Finding a crystal with a chosen longitudinal speed of sound among crystals that contain sodium

Which of 11 crystals that contain sodium has a longitudinal speed of sound of 2.246 km/s, within 0.200 km/s? To find out, the longitudinal speed of sound was calculated for one candidate after another with PBEsol in Quantum ESPRESSO.

Earlier calculations give the mean nearest-neighbour distance for every candidate, as shown in the following table.

<table>
<tr><th>candidate</th><th>structure</th><th>mean nearest-neighbour distance (Å)</th></tr>
<tr><td>NaLiH2</td><td>P4/mmm</td><td>2.227</td></tr>
<tr><td>NaNO3</td><td>R-3c</td><td>1.486</td></tr>
<tr><td>NaLi2LaSb2</td><td>P-3m1</td><td>2.904</td></tr>
<tr><td>Na2GaCoO4</td><td>C2/m</td><td>2.046</td></tr>
<tr><td>Na3YIn2S6</td><td>C2/m</td><td>2.696</td></tr>
<tr><td>CsNa2</td><td>P6_3/mmc</td><td>4.055</td></tr>
<tr><td>Na2IBr</td><td>P4/mmm</td><td>3.094</td></tr>
<tr><td>NaCdCl3</td><td>cubic perovskite</td><td>2.780</td></tr>
<tr><td>NaScF4</td><td>R-3m</td><td>2.122</td></tr>
<tr><td>NaLiTa2O6</td><td>R3</td><td>1.992</td></tr>
<tr><td>NaCoO2</td><td>R-3m</td><td>2.024</td></tr>
</table>

The choice of candidates was guided by earlier results for crystals that contain sodium, in which a larger mean nearest-neighbour distance is mostly accompanied by a lower longitudinal speed of sound.

I began with NaNO3, which gives 4.553 km/s. Since the result is too high, I moved to NaLiH2, whose mean nearest-neighbour distance is larger at 2.227 Å, and this gives 7.395 km/s. This is further from the target than before, despite the mean nearest-neighbour distance of NaLiH2, so the mean nearest-neighbour distance alone cannot guide the search. I carried on nonetheless. Since the result is too high, I moved to CsNa2, whose mean nearest-neighbour distance is larger at 4.055 Å, and this gives 2.126 km/s. This lies close enough to the target of 2.246 km/s, so the search ended with this crystal after three runs.